Calculations with PBE in Quantum ESPRESSO seek the pressure at which the minimum direct gap of BeCdSi2P4 (I-4) equals 1.45 eV, within 0.01 eV. The possible settings are 0, 4, 8, 12 and 16 GPa. Values between them were not calculated.

The search starts at 4 GPa. This gives 1.38 eV. The result is too low. A second run at 12 GPa shows the direction. It gives 1.27 eV.

The last two runs define a straight line. It meets the target at about −1.1 GPa. The next run is at 0 GPa, the nearest setting. The result is 1.45 eV. The result lies within the tolerance. No further runs were needed.